**Finding a target effective hole mass among crystals that contain sulfur**

The task: find, among 11 crystals that contain sulfur, a crystal whose effective hole mass equals 2.38 mₑ to within 0.01 mₑ. r2SCAN+D4 calculations in VASP handle one candidate at a time. The calculations start from structures already relaxed with PBE+D3(BJ). From earlier calculations we already know the band gap of every candidate. The table collects these values.

```
candidate      structure  band gap (eV)
AlInSeS               Pm            1.5
Al4TeSe2S            R3m            0.9
AlGa3In4Se4S4         Pm            1.2
Al4Se3S             P3m1            1.5
AgSO3             P2_1/m            1.6
GaInS2             P-6m2            1.4
In4TeSeS2           P3m1            0.4
Al8Te3Se3S2         P3m1            1.0
Al2SeS            P6_3mc            1.5
Bi2Te2S             R-3m            0.3
Al3GaIn4Se4S4         Pm            1.5
```

To choose candidates, we use a trend from earlier results: among crystals that contain sulfur, a larger band gap mostly comes with a larger effective hole mass.

AlGa3In4Se4S4 comes first. Its effective hole mass is 0.34 mₑ.

Too low, so we turn to a larger band gap and pick AgSO3 (1.6 eV). The result is 2.38 mₑ.

The result satisfies the target 2.38 mₑ, so the search ends here. It takes two runs.